Using SevenNet with SevenNet-l3i5, the search determines the biaxial strain in the (001) plane at which the volume per atom of Sc2Si2O7 (C2/m) equals 11.519 Å³, within a tolerance of 0.020 Å³. The available settings are -3, -2, -1 and 0 %, and runs at any other setting are not possible.

The first run, at -2 %, gives 11.592 Å³. The value obtained so far is too high. Because stretching a crystal usually gives it more volume, the search moves to -3 %, which gives 11.473 Å³. Between -3 % and -2 %, two neighbouring settings, the result crosses the target of 11.519 Å³, although neither run lands within the tolerance. The workflow reports -3 % as the closest, with 11.473 Å³, and notes that interpolating linearly between the two results gives about -2.6 %.